We look for the biaxial strain in the (010) plane that gives ScNbSn4 (F222) a mean nearest-neighbour distance of 3.028 Å, to within 0.004 Å, using PBE in VASP 6.6.1. The setup allows runs at 0, +1, +2 and +3 % and at no other settings.

First run at 0 %: 2.946 Å. We know that stretching a crystal usually moves its atoms apart. With the value too low, the next setting is +1 %, and it returns 2.973 Å. The linear estimate from the last two runs points to +3.0 %. We run at +3 %, the closest setting we have, and get 3.026 Å. This is within the tolerance, so the search stops here.

Here are the runs from this entry, in the order they ran.

```
strain (%)  mean nearest-neighbour distance (Å)
0                                         2.946
1                                         2.973
3                                         3.026
```